For Sr2CuWO6 (I4/m), I searched for the strain along [100] under uniaxial stress that sets its volume per atom to 12.871 Å³, within 0.007 Å³, using PBE in VASP 6.6.1. I could only run the calculations at -3, -1.5, 0, +1.5 and +3 %, so the answer has to come from those settings.

My first run, at 0 %, gives 12.854 Å³.
So far the value was too low. It is well established that stretching a crystal usually gives it more volume, so the next setting to try was +3 %, and it gave 12.899 Å³.
Fitting a straight line to the last two runs points to about +1.1 %. The nearest setting, +1.5 %, gives 12.871 Å³.
That result lies within the tolerance, so three runs were all it took.